We look for the share of Te replaced by Se at which Bi3SbTe4S2 (Cm) has a mean nearest-neighbour distance of 2.844 Å, within 0.007 Å, and run r2SCAN+D3(BJ) calculations in VASP to find it. The data set contains runs at 0, 25, 50, 75 and 100 % only.

A first run at 0 % returns 2.935 Å.

A value that is too high at the outermost setting leaves only one direction open. The search therefore tries 50 % next and obtains 2.845 Å.

This lies within the tolerance, so the search stops.